## Searching crystals of space group Pm-3m that contain boron for a wanted longitudinal speed of sound

The goal here is to find, among 14 crystals of space group Pm-3m that contain boron, one with a longitudinal speed of sound of 6.5 km/s, within 0.2 km/s. Candidates were calculated one after another with PBEsol in VASP 6.6.1. We already know the mean atomic mass for all candidates, as shown below.

```
candidate  mean atomic mass (u)
YAg3B                        85
ScRh3B                       73
Sc3PbB                       71
LaRh3B                       92
Ti3PbB                       72
Ti4BN3                       31
MgNi3B                       42
Ti3AlB                       36
KB6                          15
CaB6                         15
EuB6                         31
Hf3PbB                      151
Sc3SnB                       53
YRh3B                        82
```

For crystals of space group Pm-3m that contain boron, previous calculations suggest a simple rule: where the mean atomic mass is higher, the longitudinal speed of sound is mostly lower. The next candidate is picked accordingly.

Starting with Hf3PbB, the calculated longitudinal speed of sound is 4.1 km/s.

That is too low, so a crystal with a lower mean atomic mass comes next: LaRh3B, with a mean atomic mass of 92 u. It gives 5.3 km/s.

Since the value is too low, the next candidate should have a lower mean atomic mass. That is Sc3PbB, at 71 u, and it yields 5.5 km/s.

The result lies below the target. We therefore moved to a lower mean atomic mass and tried Sc3SnB (53 u), which gives 6.4 km/s.

That settles it. This crystal is the one looked for, after four runs in total.